The task: find, among 9 crystals of space group C222, a crystal whose density equals 2.6 g/cm³ to within 0.2 g/cm³. SevenNet-0 calculations in SevenNet handle one candidate at a time. For each candidate, the mean atomic mass is already known:

| candidate | mean atomic mass (u) |
|---|---|
| Hf2CoNi3Si4 | 70 |
| Al8CuPtIr2 | 72 |
| MgZn3Cd2O6 | 45 |
| ZrHfTi2O8 | 41 |
| Si2CO6 | 18 |
| Zr2HfSiO8 | 43 |
| HfSi2O6 | 37 |
| Zr2GeO6 | 39 |
| GaAlSb2 | 85 |

Earlier results on crystals of space group C222 guide the search. In that group, crystals whose mean atomic mass is higher mostly have a higher density. The search begins with Hf2CoNi3Si4 and obtains 8.6 g/cm³. That is too high, so we take a crystal with a lower mean atomic mass: HfSi2O6, with 37 u. It gives 3.5 g/cm³. The value lies above the target, so the next candidate has a lower mean atomic mass: Si2CO6 at 18 u, giving 2.6 g/cm³. This meets the target 2.6 g/cm³, so this crystal is the one we look for. The search ends after three runs.